The question here is which biaxial strain in the (0001) plane brings the volume per atom of Si3Ge2 (R3m) to 22.351 Å³, with a tolerance of 0.050 Å³. The runs were done with PET-OMat-S in UPET. The set of possible settings is limited to 0, +1, +2 and +3 %.

We start at +3 % and obtain 22.716 Å³.

Because stretching a crystal usually gives it more volume, a value that is too high calls for +2 % next. This run gives 22.357 Å³. The result lies within the tolerance, and the search is done after two runs.